For Si3C (Imm2), the share of Si replaced by B is sought at which the lattice parameter c equals 6.0928 Å within a tolerance of 0.0030 Å. The calculations use PET-MAD-S 1.6 in UPET 0.3.1. At settings other than 0, 1.85, 3.33 and 8.33 %, no runs could be done.

The calculation at 3.33 % serves as a starting point and gives 6.0857 Å. The value lies below the target. To establish the direction of change, a further run is made at 1.85 %, which yields 6.1013 Å. Of the two neighbouring settings 1.85 % and 3.33 %, whose results bracket the target of 6.0928 Å, neither lies within the tolerance. The best available value is 6.0857 Å, obtained at 3.33 %. A linear interpolation places the target at about 2.7 %.